## Looking through crystals that contain oxygen for the right density

Here the task was to find, among 9 crystals that contain oxygen, a crystal with a density of 7.57 g/cm³ (tolerance 0.10 g/cm³). We worked through them one by one with PBE calculations in the unnamed plane-wave code.

This was the mean atomic mass we already knew for each candidate:

```json
[
  {"candidate": "SrHf2SnO6", "structure": "Amm2", "mean atomic mass (u)": 65.9},
  {"candidate": "ScTaO4", "structure": "P2/c", "mean atomic mass (u)": 48.3},
  {"candidate": "KLaTa2O6", "structure": "P4/mmm", "mean atomic mass (u)": 63.6},
  {"candidate": "TiInO3", "structure": "R3c", "mean atomic mass (u)": 42.1},
  {"candidate": "Ca2TiRuO6", "structure": "Fm-3m", "mean atomic mass (u)": 32.5},
  {"candidate": "MgGeSnO5", "structure": "Amm2", "mean atomic mass (u)": 37.0},
  {"candidate": "Sr3Hf2O7", "structure": "I4/mmm", "mean atomic mass (u)": 61.0},
  {"candidate": "ZnCuO2", "structure": "C2/m", "mean atomic mass (u)": 40.2},
  {"candidate": "Sr2NbPbO6", "structure": "I4/m", "mean atomic mass (u)": 57.1}
]
```

We relied on a trend from earlier results for crystals that contain oxygen: a higher mean atomic mass mostly came with a higher density.

The search began with MgGeSnO5, at 4.99 g/cm³.

With the result below the target, we chose SrHf2SnO6, which had a higher mean atomic mass at 65.9 u, and got 7.54 g/cm³.

SrHf2SnO6 came out at 7.54 g/cm³, which met the target of 7.57 g/cm³. It had taken two runs.